We search for the strain along the line at right angles to a shortest lattice vector under uniaxial stress that brings the mean nearest-neighbour distance of C (single layer) to 1.403 Å within 0.001 Å, using AIREBO in LAMMPS. The setup permits calculations at 0, +0.75, +1.5 and +2.25 % and at no other settings.

The search begins at +0.75 %, which gives 1.400 Å. The current result is too low, and stretching a crystal usually moves its atoms apart. The search therefore tries +2.25 % next and obtains 1.406 Å.

A linear estimate from the last two results points to roughly +1.50 %, so the next run goes to +1.5 %, the closest available setting, and returns 1.403 Å. That result meets the tolerance, and the search ends after three runs.